I sought the thickness of a film with (10-10) faces at which the mean nearest-neighbour distance of MoN (P6_3/mmc) reaches 2.112 Å within 0.003 Å, using r2SCAN calculations in the unnamed code. Calculations can be carried out only at the following settings: 5, 7.4, 9.9 and 12.4 Å.

I started the search at 5 Å, which gave 2.075 Å. My first run, at an end of the range of settings, fell short of the target. With every remaining setting on one side of it, I continued with 9.9 Å and obtained 2.122 Å. The runs at 5 Å and 9.9 Å fall on either side of the target. I therefore tried 7.4 Å, in between, and found 2.113 Å. This lies within the tolerance around the target of 2.112 Å, so I ended the search after three runs.